Si (diamond): the share of Si replaced by Ge that gives a transverse speed of sound of 2.9 km/s within 0.1 km/s is sought. Each run uses PBE in VASP 6.6.1. We can compute at 0, 25, 50, 75 and 100 %, and at no setting in between.

First run at 50 % gives 3.9 km/s. Result too high, direction unknown. At 75 %: 3.4 km/s.

Drawing a line through the last two results gives about 100 %. At 100 % the result is 2.9 km/s. That meets the target of 2.9 km/s within tolerance. Search closed after three runs.